Calculations with PET-OMAD-S in UPET search 8 crystals that contain lithium for a longitudinal speed of sound of 5.74 km/s, within 0.10 km/s. One candidate is calculated at a time. Earlier calculations provide the volume per atom of all candidates. They are collected in the table below.

```
candidate             volume per atom (Å³)
LiHgP (half-Heusler)                 18.52
Na2LiRh3O6 (C2/m)                    10.34
Cs3LiF4 (Pm-3m)                      23.83
Na2LiInP2 (P-4m2)                    20.32
LiIn2Rh (Heusler)                    16.57
Li2HgI4 (P-42m)                      35.14
Li6WSiO8 (Pm)                        10.52
NaLiS (half-Heusler)                 19.38
```

Earlier results for crystals that contain lithium suggest a rule. A larger volume per atom mostly comes with a lower longitudinal speed of sound. Candidates were chosen with this in mind.

The first calculation, for Na2LiInP2, gives 4.79 km/s.

This is too low. A crystal with a smaller volume per atom is next. This is LiIn2Rh, with a volume per atom of 16.57 Å³. It gives 4.18 km/s.

LiIn2Rh does not follow the rule of thumb. Its result lies further from the target. Other factors besides the volume per atom play a part. The search continues. To raise the result, we chose Na2LiRh3O6, whose volume per atom is smaller (10.34 Å³). This gives 5.77 km/s.

The crystal meets the condition. The search took three runs.